Which of 10 crystals that contain silver has a minimum direct gap of 2.672 eV, within 0.060 eV, is determined by calculating the minimum direct gap of one candidate at a time with OFR2 in VASP 6.6.1.

Values of volume per atom for the candidates, as obtained in earlier calculations, are collected below.

| candidate | volume per atom (Å³) |
|---|---|
| GaCd2AgSe4 (I-42m) | 26.2 |
| AlCd2AgSe4 (I-42m) | 26.1 |
| ScAgS2 (P3m1) | 20.4 |
| AlAgSe2 (P6_3/mmc) | 22.8 |
| AlAgS2 (P3m1) | 18.0 |
| AlAgS2 (I-42d) | 20.8 |
| InCd2AgSe4 (I-42m) | 27.8 |
| AlAgO2 (P6_3/mmc) | 11.0 |
| AgGaS2 (P3m1) | 18.5 |
| AlGaAg2S4 (I-4) | 21.0 |

Among crystals that contain silver, a larger volume per atom has in earlier results mostly gone with a smaller minimum direct gap, and the choice is made accordingly.

The first calculation, for AlCd2AgSe4, gives 0.981 eV.

Since the value falls short of the target, the search moves to a smaller volume per atom and takes AlAgS2 (P3m1) (18.0 Å³). Its result is 2.066 eV.

With the value too low, the next choice is AlAgO2, whose volume per atom of 11.0 Å³ is smaller. The calculation gives 2.689 eV.

The value is within the tolerance of the target, so this is the crystal that was looked for, and three runs were needed.